Which of 10 crystals of three elements has an effective electron mass of 0.193 mₑ, within 0.010 mₑ? We calculate the effective electron mass for one candidate at a time with mBJ in VASP 6.6.1. The crystal structures had been relaxed beforehand with PBEsol.

Earlier calculations give the minimum direct gap of each candidate, as listed below.

```
candidate        minimum direct gap (eV)
ScBiO3 (R3c)                       4.043
InBN2 (R3m)                        1.550
ScIn5N6 (Cm)                       1.518
Mg3Cd5O8 (P3m1)                    1.587
MgGeO3 (Pnma)                      4.671
LiAsO3 (R-3c)                      4.352
SiGe3O8 (R-3)                      3.227
Al5B2P7 (Imm2)                     1.652
GaBN2 (P3m1)                       4.212
Al3InN4 (Cm)                       3.205
```

For crystals of three elements, a larger minimum direct gap has mostly gone along with a larger effective electron mass in earlier results. That trend guides which candidate to try.

1. Starting with InBN2, the calculation gives 0.257 mₑ.
2. Too high, so a smaller minimum direct gap is called for. The next choice is ScIn5N6, at 1.518 eV, and it yields 0.198 mₑ.

It therefore matches the target of 0.193 mₑ, and the search is complete.